Searching among crystals with the fluorite structure for a chosen mean nearest-neighbour distance

Among 10 crystals with the fluorite structure, I looked for one with a mean nearest-neighbour distance of 2.949 Å within 0.020 Å, calculating the mean nearest-neighbour distance with PBE in Quantum ESPRESSO 7.5 for one candidate at a time.

The candidates and their known mean atomic masses are shown in the table below.

```
candidate  mean atomic mass (u)
PbCl2                     92.70
CoSi2                     38.37
IrSn2                    143.21
AuSn2                    144.80
CuW2                     143.74
LaH2                      46.98
AlMo2                     72.96
CaF2                      26.02
TiSi2                     34.68
RhMo2                     98.27
```

The choice of candidates was guided by earlier results for crystals with the fluorite structure, in which a higher mean atomic mass was mostly accompanied by a larger mean nearest-neighbour distance.

1. I began with AlMo2 and found a mean nearest-neighbour distance of 2.580 Å.
2. With the result too low, I selected AuSn2, which has a higher mean atomic mass of 144.80 u. It yielded 2.947 Å.

With this result inside the tolerance, I identified this crystal as the one sought.